We have 17 crystals of four elements. We look for one with a mean nearest-neighbour distance of 2.862 Å, within 0.040 Å. Each candidate is calculated separately with PET-OMAD-S, using UPET. The table lists the known mean atomic mass of each candidate.

```
candidate     structure  mean atomic mass (u)
Sn2Pb6TeSe7          Pm                 135.1
YSc6InN8           C2/m                  36.6
LaSn2BiO6           R-3                  68.1
Ba2WMoO8            I-4                  56.9
Mg5ZnSeS5            P2                  35.5
Mg3Si2GeN6         P31m                  23.8
Mg3SnTe2Se2        Pmmm                  75.6
ZrHfTi2O8          P422                  41.1
InBSbN              R3m                  65.3
Mg2Be4PN3            Cm                  15.8
In4Sb2AsP         P-42m                 101.1
Na2WSnO6            R-3                  44.5
HfPbSO2          P4/mmm                  89.9
ZnSnAsP      I2_12_12_1                  72.5
La3Ag3Si2Ge         P-6                  96.6
CdSnSeS             R3m                  85.5
Hf3Ta2Nb2N7         R3m                  84.4
```

For crystals of four elements, earlier results link the two properties: a higher mean atomic mass mostly comes with a larger mean nearest-neighbour distance. This tells us which candidate to try.

1. First we calculate Hf3Ta2Nb2N7. This gives 2.201 Å.
2. The result lies below the target. So we turn to Sn2Pb6TeSe7, which has a higher mean atomic mass of 135.1 u. Its value is 3.012 Å.
3. This is too high. So we pick a crystal with a lower mean atomic mass: La3Ag3Si2Ge, with 96.6 u. It gives 2.846 Å.

This crystal meets the target of 2.862 Å. We stop after three runs.